**What strain along [100] under uniaxial stress gives Ti3VSi4 (Pmmm) the uniaxial stress we want?**

We want the strain along [100] under uniaxial stress at which Ti3VSi4 (Pmmm) has a uniaxial stress of 1.673 GPa, to within 0.300 GPa, and we find it with PBEsol calculations in Quantum ESPRESSO. Runs are possible at -2.4, -1.2, +1.2 and +2.4 %, and at no other settings.

At +2.4 %, the first calculation comes out at 3.136 GPa. The value so far is too high. Since more stretching needs more tensile stress, the next setting to try is +1.2 %, which gives 1.696 GPa. That is within the tolerance, so the search ends here after two runs.